Question: which of these 12 crystals of space group C2/m reaches a minimum direct gap of 2.57 eV, within 0.10 eV? I answer it by calculating candidates one by one with r2SCAN in VASP.

Earlier calculations give the formation energy of each candidate, as listed below.

```
candidate,formation energy (eV/atom)
Ba2LaTaO6,-3.43
LaAlAu2O4,-2.09
V2Zn2O7,-2.25
La2LuAlO6,-3.70
ThTi2O6,-3.67
Cd3Se2S,-0.66
YSc2In3N6,-1.02
ThCN,-1.22
Cd2GeSn2O8,-1.57
Sc4AlInN6,-1.63
CdPb4Te5,-0.48
Pb8Se5S3,-0.68
```

I choose using a trend from earlier results for crystals of space group C2/m: where the formation energy is higher, the minimum direct gap is mostly smaller. The first candidate is Cd2GeSn2O8. Its minimum direct gap is 1.32 eV. To bring the value up I need a lower formation energy, so I calculate V2Zn2O7 (−2.25 eV/atom) and find 2.51 eV. This crystal meets the requirement, and the search ends.